Finding the pressure that gives Al2Ru (I4/mmm) a chosen minimum optical phonon frequency

We want the minimum optical phonon frequency of Al2Ru (I4/mmm) to come to 308 cm⁻¹, give or take 3 cm⁻¹, by changing the pressure. Each run is a calculation with LDA in VASP. Only the following settings are available for runs: 0, 5, 10, 15 and 20 GPa.

We begin at 0 GPa and obtain 256 cm⁻¹.

An initial calculation at the limit of the range gave a value below the target. Only settings in one direction are therefore left, and 10 GPa follows with 284 cm⁻¹.

The linear estimate from the last two runs is about 18.6 GPa. The nearest setting we can use is 20 GPa, and it yields 308 cm⁻¹.

We have reached the target of 308 cm⁻¹ within the tolerance, which ends the search.